**Required biaxial strain in the (001) plane for a given volume per atom of NaZnF3 (Pnma)**

For NaZnF3 (Pnma) I looked for the biaxial strain in the (001) plane that gives a volume per atom of 11.858 Å³, accepting a deviation of up to 0.030 Å³. The calculations were done with CHGNet 0.3.0 in the chgnet package. My runs are limited to -3, -1.5, 0 and +1.5 %.

The first run, at 0 %, gives 12.246 Å³. Status: the value is too high. From physics, stretching a crystal usually gives it more volume. I therefore ran -3 % next, which returned 11.864 Å³. The result is within tolerance of the target, so no further runs are needed. Total: two runs.